Selecting from crystals of space group Cmmm by formation energy

Target: a formation energy of −0.438 eV/atom ± 0.090 eV/atom, sought among 13 crystals of space group Cmmm. Each candidate is a separate PBE calculation in SIESTA. Previous calculations supply the mean nearest-neighbour distance of each candidate, shown in the table that follows.

```
candidate   mean nearest-neighbour distance (Å)
NbTlO4                                     2.04
Zr3TiN4                                    2.24
AgPt3                                      2.78
TiNbSe4                                    2.54
Zr2SiGeO8                                  1.90
LiFeH4                                     1.64
TiAl8Ir3                                   2.60
W3MoO12                                    1.91
Lu2CoRu5B4                                 2.29
TiMoS4                                     2.38
W3O8                                       1.93
Zr2NbRuN4                                  2.24
HfTiN                                      2.14
```

For crystals of space group Cmmm, earlier results link a larger mean nearest-neighbour distance to a higher formation energy in most cases, so candidates were chosen with this in mind. First candidate: HfTiN, −1.398 eV/atom. As the result falls short of the target, the next candidate has a larger mean nearest-neighbour distance. TiAl8Ir3 (2.60 Å) yields −0.443 eV/atom. The search ends with this crystal, whose result is within the tolerance.